Here we search for the biaxial strain in the (11-20) plane that gives YAl3Ga2N6 (P3m1) a minimum direct gap of 1.84 eV, within 0.03 eV, using PBEsol in SIESTA. All structures had first been relaxed with a separate method, PBE. The choice is limited to 0, +1, +2 and +3 %, the only settings at which runs can be made.

A first run at 0 % gives 2.23 eV. The first result, taken at an end of the range, was too high. That leaves settings on one side only, so we go on with +2 %, which yields 1.91 eV.

The step helped but was too short. Continuing to +3 % gives 1.74 eV. The target 1.84 eV falls between the results of the neighbouring settings +2 % and +3 %. Both are outside the tolerance, so no setting succeeds. The nearest is +2 % with 1.91 eV, and a line through both results crosses the target at roughly +2.4 %.